**Looking through crystals that contain hafnium for the right band gap**

The search ran over 14 crystals that contain hafnium, looking for a band gap of 2.978 eV within 0.200 eV. Candidates were calculated one after another with HSE06 in VASP. From earlier calculations we already had the formation energy of each candidate, listed below.

| candidate | structure | formation energy (eV/atom) |
|---|---|---|
| Ca2HfTiO6 | P4/mmm | -3.31 |
| HfS2 | Pca2_1 | -1.59 |
| Ba4ZrHfTi2O12 | I4/mmm | -3.38 |
| Ca2HfSe4 | I4/mmm | -1.63 |
| ZrHf2SiC4 | P3m1 | -0.26 |
| HfO2 | P2_1/c | -3.76 |
| Hf3Si3N8 | C2 | -1.33 |
| MgHfN2 | I4_1/amd | -1.63 |
| HfPd3 | Cu3Au type | -1.04 |
| Hf3TiSe8 | P1 | -1.25 |
| Ba2HfSe2S2 | I4/mmm | -2.11 |
| HfSiO4 | F-43m | -3.24 |
| Zr2HfTiS4O4 | C2 | -2.32 |
| SrHfN2 | R-3m | -1.50 |

The choice was guided by earlier results for crystals that contain hafnium, where those with a higher formation energy mostly had a smaller band gap. We started with HfSiO4, which gave 6.355 eV. That was too high, so the next crystal had a higher formation energy. It was Hf3Si3N8, with -1.33 eV/atom, and it gave 2.940 eV. So this was the crystal we had been looking for.